The question is this. Which of 9 crystals of four elements has an effective electron mass of 0.577 mₑ, within 0.010 mₑ? The effective electron mass is calculated for one candidate at a time, with PBEsol in VASP 6.6.1. Each candidate's minimum direct gap is available from earlier calculations. These values appear in the table that follows.

```json
[
  {"candidate": "ZnSiCS", "structure": "R3m", "minimum direct gap (eV)": 1.9},
  {"candidate": "YAlGa2N4", "structure": "C2/m", "minimum direct gap (eV)": 1.9},
  {"candidate": "Li8SnPbO8", "structure": "Amm2", "minimum direct gap (eV)": 1.9},
  {"candidate": "YScH6O6", "structure": "P-6", "minimum direct gap (eV)": 4.0},
  {"candidate": "BaLi4Se2I2", "structure": "P4/mmm", "minimum direct gap (eV)": 1.4},
  {"candidate": "AuCSN", "structure": "P6_3mc", "minimum direct gap (eV)": 1.0},
  {"candidate": "YAl2Cu3O6", "structure": "C2/m", "minimum direct gap (eV)": 2.0},
  {"candidate": "MgCdSn2O6", "structure": "Pmn2_1", "minimum direct gap (eV)": 1.6},
  {"candidate": "Sr2NbBiO6", "structure": "I4/m", "minimum direct gap (eV)": 2.1}
]
```

The choice is guided by a trend. For crystals of four elements, those with a larger minimum direct gap mostly show a larger effective electron mass. We begin with ZnSiCS. The result is 0.317 mₑ. The value is too low. A larger minimum direct gap is called for, so YScH6O6 comes next (4.0 eV). The result is 0.579 mₑ. This is the crystal we were looking for.